# A wanted minimum direct gap for ZnO (zinc blende) by adjusting the pressure

The question is which pressure gives ZnO (zinc blende) a minimum direct gap of 0.65 eV, with a tolerance of 0.01 eV. WC calculations in FLEUR MaX-R8.1 settle it. The crystal structures were relaxed beforehand with PBEsol. Runs are restricted to 0, 5, 10 and 15 GPa, and the search is confined to these settings.

The first run, at 0 GPa, gives 0.61 eV.

The opening run, at the extreme setting, gave a value below the target. That leaves settings on a single side, and 5 GPa came next, with a result of 0.65 eV.

This is within the tolerance. The search is complete after two runs.